We search 10 crystals that contain rubidium for a refractive index of 1.681 within 0.020, running PBE in Quantum ESPRESSO on one candidate after another. The table below lists the band gap of each candidate from earlier calculations.

```
candidate     structure  band gap (eV)
CsRbZrCl6         F-43m            3.6
Rb3BrCl2          P-3m1            4.4
Rb2S       antifluorite            2.0
CsRbHfF6           P3m1            7.1
Rb2GeF6           Fm-3m            5.9
Rb2Se      antifluorite            1.8
Rb3NaH4           Pm-3m            1.5
Rb2HfF6           P-3m1            7.1
Rb2TeBr6          Fm-3m            2.1
RbCl          CsCl type            4.8
```

Earlier results show a trend within crystals that contain rubidium. A larger band gap mostly comes with a lower refractive index, which points to the next candidate. We start with Rb2GeF6, which gives 1.395. The value undershoots, so we select Rb2TeBr6, whose band gap of 2.1 eV is smaller. This gives 1.933. A straight line through the last two results puts the target at a band gap of about 3.9 eV. The closest remaining candidate is CsRbZrCl6, at 3.6 eV, and it gives 1.669. The result lies within the tolerance, so this is the crystal we look for, found after three runs.